This entry documents a search among 12 crystals of space group P3m1 for a longitudinal speed of sound of 3.0 km/s (tolerance 0.1 km/s), evaluating candidates individually with PET-OMAD-S in UPET. The mean atomic mass, known for all candidates, is given in the table below.

| candidate | mean atomic mass (u) |
|---|---|
| Al2GaIn3N6 | 46.02 |
| NbMo2CN2 | 54.14 |
| AlGaIn2N4 | 47.80 |
| AlGa5Bi6 | 135.79 |
| TaNbSi2C4 | 47.26 |
| MgCd2SeS2 | 65.37 |
| HgCdSe2 | 117.74 |
| Al3Ga2BP6 | 34.75 |
| GaIn2P3 | 65.38 |
| ZnHgSe2 | 105.98 |
| TaWN | 126.27 |
| Zn2HgTeSe2 | 102.82 |

In earlier results for crystals of space group P3m1, the longitudinal speed of sound was mostly lower when the mean atomic mass was higher. This tendency is used to select among the candidates.

The search starts with AlGaIn2N4, which gives 6.4 km/s. As the result exceeds the target, the next candidate should have a higher mean atomic mass. TaWN, with 126.27 u, yields 5.0 km/s. To bring the result down, a crystal with a higher mean atomic mass is chosen, namely AlGa5Bi6 at 135.79 u, and it yields 3.0 km/s. The result is close enough to 3.0 km/s, so this is the crystal that was looked for. The search took three runs.